The question addressed here is which thickness of a film with (110) faces brings the minimum direct gap of LiF (rock salt) to 6.047 eV, to within 0.004 eV, and it is answered by a series of PBE+D3(BJ) calculations with Quantum ESPRESSO. The crystal structures were taken from an earlier relaxation with r2SCAN. Runs are available at 4.3, 7.2, 10.1 and 12.9 Å and at no other setting.

At 4.3 Å, the starting point of the search, the result is 5.664 eV.

The extreme setting used in the first run produced a value that was too low, which leaves only one side of the range open. The run with 10.1 Å follows and gives 6.048 eV.

The target of 6.047 eV is thus met within the tolerance, which concludes the search.